### Crystals that contain tungsten: screening by density of states near the Fermi level

8 crystals that contain tungsten. Looking for a density of states near the Fermi level of 0.841 states/eV per atom (within 0.020 states/eV per atom). One calculation per candidate, PBE in FLEUR MaX-R8.1. Structures were relaxed beforehand with a different method, PBEsol. Each candidate's mean atomic mass is already available. Here it is.

```
candidate	mean atomic mass (u)
TaW3 (Cu3Au type)	183.12
HfWN (P3m1)	125.45
VWCN (P3m1)	65.20
CuW2 (fluorite)	143.74
TiWN2 (P4/mmm)	64.93
TiW2Si5Ge (I4mm)	69.84
WC (P6_3mc)	97.93
NbW2 (P-3m1)	153.53
```

Among crystals that contain tungsten, earlier results link a higher mean atomic mass to a higher density of states near the Fermi level in most cases. The choice follows this. First calculation, TaW3: 1.373 states/eV per atom. Too high. Next comes CuW2, whose mean atomic mass is lower at 143.74 u. Its result is 0.848 states/eV per atom. So this crystal meets the target of 0.841 states/eV per atom. Search finished after two runs.